### Finding the strain along [111] under uniaxial stress that sets the transverse strain of Tb3Al (Cu3Au type)

Which strain along [111] under uniaxial stress brings the transverse strain of Tb3Al (Cu3Au type) to 0.117 % within 0.030 %? Runs with PBE in VASP 6.6.1 answer this. The search is limited to -2, -1, +1 and +2 %. Runs at other settings are not possible.

A first calculation at +1 % returns -0.110 %. So far the result is too low. We know that a crystal that is stretched in one direction usually shrinks across it. This points to -1 %, which gives 0.135 %. The result meets the tolerance. We stop here. An interpolation between runs puts exactly 0.117 % at about -0.85 %.